Among 11 crystals that contain barium, one is sought whose density of states near the Fermi level equals 0.33 states/eV per atom within 0.04 states/eV per atom. The candidates are calculated one after the other with TPSS in VASP. The crystal structures had been relaxed with PBEsol before these calculations. Already known for all candidates is the mean atomic mass, listed in the table below.

```
candidate                  mean atomic mass (u)
BaRh2P2 (I4/mmm)                          81.02
Ba3Zr3Sn2C2 (P-4m2)                       94.71
BaSrZrNbO6 (F-43m)                        50.51
BaNbO3 (cubic perovskite)                 55.65
BaTi3O6 (P4/mmm)                          37.69
BaAl4 (I4/mmm)                            49.05
BaPb (Cmcm)                              172.26
BaLa2Zr (P-6m2)                          126.59
BaLu2Zr (P-6m2)                          144.62
Ba2TaRuO6 (Fm-3m)                         65.27
BaY2Zr (P-6m2)                           101.59
```

Among crystals that contain barium, a higher mean atomic mass has in earlier results mostly gone with a higher density of states near the Fermi level, and the search is guided accordingly.

The first candidate is BaNbO3, whose density of states near the Fermi level comes out as 0.24 states/eV per atom. Since the value is too low, a candidate with a higher mean atomic mass is chosen, namely Ba2TaRuO6 (65.27 u). The calculation gives 0.32 states/eV per atom. This lies within the tolerance, and the crystal is accordingly the one sought.